We search 15 crystals of three elements for a mean nearest-neighbour distance of 2.423 Å, within 0.050 Å, with one revTPSS calculation in VASP per candidate. The mean atomic mass of each candidate is already known:

| candidate | structure | mean atomic mass (u) |
|---|---|---|
| Cs3SbBr6 | Fm-3m | 100 |
| Hf3GeO8 | P-43m | 61 |
| AlGaF6 | R-3 | 26 |
| MgCuAs | P4/nmm | 54 |
| In4SbAs3 | P-43m | 101 |
| ScCdAg2 | Heusler | 93 |
| SrMg2Sb2 | P-3m1 | 76 |
| LaRu3Si2 | P6/mmm | 83 |
| GaIn2P3 | P3m1 | 65 |
| ScBO3 | R-3c | 21 |
| TiNi2Sn | Heusler | 71 |
| YPtSb | half-Heusler | 135 |
| AlGaO3 | cubic perovskite | 29 |
| Si5Ge2Sn | P3m1 | 51 |
| Ti2VC3 | P-3m1 | 30 |

Previous results for crystals of three elements link a higher mean atomic mass mostly to a larger mean nearest-neighbour distance, and the choice is based on this.

We start with LaRu3Si2, whose mean nearest-neighbour distance comes out as 2.557 Å.

Being too high, the result calls for a lower mean atomic mass. SrMg2Sb2, with 76 u, gives 2.978 Å.

The result for SrMg2Sb2 runs against the rule of thumb and lies further from the target, so more than the mean atomic mass matters. We continue. Since the result is too high, we turn to a lower mean atomic mass and take Ti2VC3 (30 u). It gives 2.120 Å.

Linearly, the last two results point to a mean atomic mass of about 46 u. Among the remaining candidates, Si5Ge2Sn (51 u) is closest. It gives 2.392 Å.

It is thus the crystal sought, identified after four runs.